## Finding a target band gap within crystals of space group P3_221

Goal: a band gap of 1.68 eV, with a tolerance of 0.20 eV. Candidates: 13 crystals of space group P3_221. Method: PBE in GPAW 26.7.0, one crystal per run. Before these calculations, all structures had been relaxed with PBEsol. Candidates with their known mean atomic mass:

```
candidate  mean atomic mass (u)
Te                       127.60
SiO2                      20.03
HfO2                      70.16
CO2                       14.67
SiS2                      30.74
GeS2                      45.58
GeO2                      34.88
AlPO4                     20.33
AlNO4                     17.50
SnO2                      50.24
TiO2                      26.62
AlAsO4                    27.65
AlSbO4                    35.46
```

Earlier results for crystals of space group P3_221 show that a higher mean atomic mass mostly goes with a smaller band gap. This guides the choice.

The first candidate is TiO2. Its band gap comes out as 3.46 eV. The last result is above the target, so the search moves to a higher mean atomic mass. SnO2, with 50.24 u, gives 1.80 eV. With this result, the crystal sought is identified.